The question here is at which strain along [010] under uniaxial stress the uniaxial stress of Mo2Sn3S10 (C2/m) reaches 1.222 GPa, within 0.300 GPa. We answer it with rev-vdW-DF2 calculations in Quantum ESPRESSO 7.5. We were able to run the calculations at -2.4, -1.2, +1.2 and +2.4 %, and at no other settings.

The initial setting is +2.4 %, and it gives 2.642 GPa. Because more stretching needs more tensile stress, a result that is too high tells us which side of the range to try next. We therefore choose -1.2 % and obtain -1.470 GPa. Drawing a straight line through the two most recent points gives roughly +1.2 % for the target. The closest setting we can use is +1.2 %, and it yields 1.286 GPa. The search is therefore complete after three runs.